Finding the pressure at which Zn5Se2S3 (R3m) reaches a given lattice parameter c

Calculations with Stillinger-Weber in LAMMPS 22 Jul 2025 are used to find the pressure that brings the lattice parameter c of Zn5Se2S3 (R3m) to 47.58 Å, within 0.02 Å. Calculations are available only at the following settings: 0, 1, 2 and 3 GPa.

Starting at 2 GPa, the value comes out as 47.71 Å. Because pressure usually shortens the lattice parameters and the value so far is too high, 3 GPa is the setting to try next. It gives 47.57 Å. The value falls inside the tolerance around the target, 47.58 Å, and the search ends. An interpolation between the runs gives about 2.93 GPa for exactly 47.58 Å.